Search over thickness of a film with (11-20) faces for a target electron affinity of ZnCdO2 (P3m1)

The aim was to find the thickness of a film with (11-20) faces at which the electron affinity of ZnCdO2 (P3m1) reached 4.6 eV, within 0.1 eV. Each run was a PBEsol calculation in the unnamed code. Runs were possible only at 5.1, 6.8, 8.4 and 10.1 Å.

The first run, at 10.1 Å, gave 5.1 eV. Starting from an extreme setting gave a value that was too high. With every remaining setting on one side, 6.8 Å was tried next, and the result was 4.9 eV. The last step went the right way but not far enough, so the next run was at 5.1 Å, further on. It gave 4.7 eV. The result matched the target of 4.6 eV within the tolerance, and no further runs were made.